The task is to find the pressure at which SiSnC3 (R3m) has a lattice parameter a of 3.146 Å, within 0.003 Å, using LDA calculations in VASP. Here the choice is restricted: a run can be set up at 0, 4, 8 and 12 GPa, but nowhere else.

Starting at 4 GPa, the calculation gives 3.166 Å. It is well established that pressure usually shortens the lattice parameters. Given that the current value is too high, 8 GPa is the natural next choice, and it yields 3.144 Å. That is within the tolerance, so the search ends after two runs.